We look for the biaxial strain in the (001) plane at which the density of Al2GaInN4 (Cm) equals 4.97 g/cm³, allowing a tolerance of 0.01 g/cm³. The answer comes from calculations with PBE in Quantum ESPRESSO. Calculations are available only at the following settings: -1.6, -0.8, 0, +0.8 and +1.6 %.

Run one is made at 0 %. It gives 5.02 g/cm³. Because stretching a crystal usually lowers its density, a result that is too high tells us which side to search on. The next run uses +0.8 % and gives 4.97 g/cm³. This meets the target within the tolerance, and the search stops after two runs.